The question addressed here is at which biaxial strain in the (111) plane the in-plane stress of Mg3ZnTe4 (P-43m) reaches -1.48 GPa, within 0.10 GPa, and it is answered by PBE calculations in VASP. Calculations are available only at -2, -1, +1 and +2 %, so the answer can be given only in terms of these settings.

The search begins at +1 %, where the calculation yields 0.66 GPa.

It is established that more stretching needs more tensile stress. As the value found up to this point is too high, the search continued at -1 %, where the calculation gave -0.69 GPa.

Drawing a straight line through the two most recent runs places the target at roughly -2.2 %, so the next run is made at the nearest available setting, -2 %, and gives -1.41 GPa.

With this value inside the tolerance, the search is complete, having taken three runs in total.

The table below summarises these runs, each listed in its place in the sequence of the work.

```
strain (%)  in-plane stress (GPa)
1                            0.66
-1                          -0.69
-2                          -1.41
```